**Tuning the mean nearest-neighbour distance of GaSb (zinc blende) by shear strain between [110] and [001]**

Looking for the shear strain between [110] and [001] that gives GaSb (zinc blende) a mean nearest-neighbour distance of 2.6456 Å (within 0.0008 Å). Using r2SCAN in VASP 6.6.1. Settings are limited to 0, +0.75, +1.5 and +2.25 %. Other values cannot be run.

Run 1, at +0.75 %, gives 2.6518 Å. Too high. Probe at +1.5 % to find the direction. It gives 2.6477 Å. Step helped, but too small. Continued to +2.25 %. Value: 2.6436 Å. None of the settings gives a result within the tolerance. The target, 2.6456 Å, lies between the results of the neighbours +1.5 % and +2.25 %. +2.25 % is nearest, with 2.6436 Å. A straight line between them gives about +1.88 % at the target.